Target: a volume per atom of 29.06 Å³ for MgPb4Se4S (I4mm), to within 0.08 Å³, by varying the biaxial strain in the (110) plane. Calculations were done with PBE in VASP 6.6.1. We can carry out calculations at 0, +0.8, +1.6 and +2.4 %, and at no other settings.

The first run, at 0 %, gives 28.06 Å³.

Stretching a crystal usually gives it more volume, as is well established. With the value too low, the search moves to +1.6 % and obtains 28.88 Å³.

Since the last step did not go far enough, we went on to +2.4 %. It gives 29.30 Å³.

The search ends without a match. The results for +1.6 % and +2.4 %, which are neighbours, bracket 29.06 Å³, yet both fall outside the tolerance. +1.6 % comes closest with 28.88 Å³. Linear interpolation puts the target at about +1.94 %.